Biaxial strain in the (001) plane required for a given volume per atom of Al2CuAgSe4 (I-4)

Question: at which biaxial strain in the (001) plane does the volume per atom of Al2CuAgSe4 (I-4) reach 22.587 Å³, within 0.030 Å³? Calculations with PBEsol in GPAW are used to answer it. Only the settings -2, -1, 0, +1 and +2 % are accessible to the calculations.

The first run, at 0 %, gives 22.724 Å³. The current value is too high. Since stretching a crystal usually gives it more volume, the next run moves to −1 %, which gives 22.571 Å³. This meets the target of 22.587 Å³ within the tolerance, and the search is complete after two runs.